The task is to find the biaxial strain in the (001) plane at which the volume per atom of CrO (P4_2/mmc) reaches 11.825 Å³, within 0.020 Å³. We answer this with r2SCAN calculations in VASP. The workflow can run calculations only at -1.6, -0.8, 0, +0.8 and +1.6 %.

The search begins with a run at 0 %, which gives 11.595 Å³. The next run uses +1.6 %. It was chosen because the value so far is too low and because stretching a crystal usually gives it more volume. The result is 11.830 Å³. With that, the target is reached within the tolerance and the workflow stops. Exactly 11.825 Å³ would correspond to about +1.566 %, interpolated between the runs.